Using HSE06@PBE in GPAW, we searched for the pressure at which NaInO2 (R-3m) has a minimum direct gap of 3.88 eV, within 0.04 eV. We took the structures from earlier relaxations with PBE. Only 0, 5, 10 and 20 GPa are available as settings for the runs.

The run at 0 GPa gives 3.37 eV. An extreme setting was tried first. It gave a value that was too low, which left settings on one side only. The second run, with 5 GPa, gave 3.63 eV.

The linear estimate is 9.8 GPa. The nearest setting we can use is 10 GPa. It gives 3.85 eV. With 3.85 eV at 10 GPa, the target is met after three runs.

The following table gives every run, in the order in which it was carried out.

| pressure (GPa) | minimum direct gap (eV) |
|---|---|
| 0 | 3.37 |
| 5 | 3.63 |
| 10 | 3.85 |